We looked for the biaxial strain in the (110) plane at which AlP (zinc blende) has a minimum direct gap of 3.56 eV, to within 0.01 eV, using r2SCAN in Quantum ESPRESSO. Before these calculations, all structures had already been relaxed with PBEsol. The possible settings were -1, -0.5, 0, +0.5 and +1 %, and runs were restricted to these.

At 0 %, the first calculation gave 3.78 eV.

The value was above the target. Since the direction was not yet known, we tried +1 % next and got 3.56 eV. That result met the target of 3.56 eV, and no further runs were made.